The volume per atom of TiO2 (P2_1/c) should reach 9.19 Å³ within 0.02 Å³. The pressure is varied to find the point. Method: PBEsol, program: the unnamed code. The available settings are 0, 1.5, 3 and 7.5 GPa. No others can be run.

Starting point: 0 GPa. Result: 9.54 Å³. The result is too high. From physics, pressure lowers the volume per atom. That points to 3 GPa as the next setting. 3 GPa gives 9.40 Å³.

A straight line through the last two runs reaches the target at about 7.5 GPa. The nearest available setting is 7.5 GPa. It gives 9.20 Å³. The value is within the tolerance. The target was 9.19 Å³. Runs made: three runs.

Each run from the steps above is listed here. The order is the order of the runs.

```
pressure (GPa)  volume per atom (Å³)
0                               9.54
3                               9.40
7.5                             9.20
```